The question addressed was at which biaxial strain in the (11-20) plane the in-plane stress of Zn3SeS2 (P3m1) attains 3.031 GPa, within 0.300 GPa. It was answered by PET-MAD-S 1.6 calculations performed with UPET 0.3.1. Only the settings -2.4, -1.2, +1.2 and +2.4 % can be used for the runs.

The search was started at -1.2 %. The result was -1.607 GPa.

So far the result is too low. It is known that more stretching needs more tensile stress. Accordingly, +2.4 % is chosen as the next setting, and 3.131 GPa is obtained.

The target of 3.031 GPa is thus met within the tolerance, and the search is ended after two runs.

The setting at which exactly 3.031 GPa would be obtained is estimated by interpolation at about +2.32 %.